The aim is to identify, among 10 crystals that contain magnesium, a crystal with a minimum direct gap within 0.090 eV of 1.514 eV. The minimum direct gap is obtained with PBE in CP2K 2026.2 for a single candidate at a time. Previous calculations have established the volume per atom of all candidates. The values are collected in the table that follows.

| candidate | structure | volume per atom (Å³) |
|---|---|---|
| Mg4PdO6 | R-3c | 11.303 |
| MgHfAs2 | I-42d | 28.248 |
| MgZnSe2 | Cm | 25.656 |
| MgB2C2 | Pnnm | 9.508 |
| MgPbS2 | R3m | 29.395 |
| MgPb2Se2S | P-3m1 | 26.416 |
| MgZnAl4Te8 | F-43m | 29.113 |
| MgHf2CdO6 | R3 | 12.502 |
| MgGaInO4 | R3m | 12.299 |
| Ba2MgWO6 | Fm-3m | 13.886 |

Among crystals that contain magnesium, a larger volume per atom has generally gone together with a smaller minimum direct gap in earlier results, and the search makes use of this.

The first calculation concerns MgZnAl4Te8, and the result is 0.732 eV.

Being too low, this result points to a crystal with a smaller volume per atom. The choice falls on MgZnSe2 (25.656 Å³), which yields 1.575 eV.

This value agrees with the target of 1.514 eV within the tolerance, so this crystal is the one sought.